## A target density among crystals of space group P6_3/mmc

Question: which of 13 crystals of space group P6_3/mmc has a density of 11.204 g/cm³, within 0.300 g/cm³? The density is calculated with EAM in LAMMPS, one candidate at a time.

Each candidate's mean atomic mass, known in advance, is given below.

```
candidate	mean atomic mass (u)
Co2Pd	75
Ni	59
CoNi3	59
Co3Mo	68
MgAg3	87
Cu3Pd	74
Cu3Au	97
Zr3Al	75
CuAu2	152
Ti3Al	43
Co	59
Al	27
CoPd3	95
```

For crystals of space group P6_3/mmc, a higher mean atomic mass has mostly gone with a higher density in earlier results, and the choice follows this. First candidate: MgAg3, with 7.897 g/cm³. The value falls short of the target, so the choice moves to a higher mean atomic mass. Cu3Au (97 u) gives 12.197 g/cm³. A straight line through the last two results puts the target at a mean atomic mass of about 95 u. Of those left, CoPd3 (95 u) is nearest and gives 11.190 g/cm³. The search is over: this is the crystal sought. Total: three runs.